Our goal: tune the thickness of a film with (110) faces until the electron affinity of CsCl (CsCl type) comes to 1.032 eV, to within 0.004 eV. Each run is a PBE+D4 calculation done in VASP 6.6.1. These calculations use structures that were relaxed with a different method, r2SCAN. The list of possible settings is short: 5.6, 8.4, 11.2 and 14.1 Å. Nothing outside that list can be run.

We begin at 8.4 Å, which gives 1.099 eV. That is too high, and from one run we can't tell which way to go. So we try 14.1 Å as well, which gives 1.023 eV.

The target lies between the results at 8.4 Å and 14.1 Å, so we try 11.2 Å, which sits between them. It gives 1.033 eV. That falls within the tolerance, so we are done.